Search over pressure for TaNbW2 (F-43m), target mean nearest-neighbour distance 2.7651 Å within 0.0020 Å, using PBEsol in VASP 6.6.1. Only 0, 3, 6 and 12 GPa are available as settings.

Beginning at 0 GPa: 2.7759 Å.

The value is too high. Since pressure usually brings the atoms closer together, the next setting is 3 GPa, which gives 2.7655 Å. This is within tolerance, and the search ends after two runs.